Choosing the biaxial strain in the (001) plane that gives Al2GaInAs3P (Pm) a wanted density

We look for the biaxial strain in the (001) plane at which Al2GaInAs3P (Pm) has a density of 4.49 g/cm³. A deviation of up to 0.01 g/cm³ is accepted. The calculations use PET-OMAD-S+D3(BJ) in UPET. We can run calculations at the following settings only: 0, +0.5, +1 and +1.5 %.

We begin with a run at 0 %. This gives 4.52 g/cm³. At this point the value is too high. The relevant fact is that stretching a crystal usually lowers its density. This points to +1 % as the next setting. The run gives 4.46 g/cm³. A straight line through the two latest runs suggests about +0.50 %. The run is made at +0.5 %, the closest available setting. It gives 4.49 g/cm³. The result lies within the tolerance. The search took three runs in total.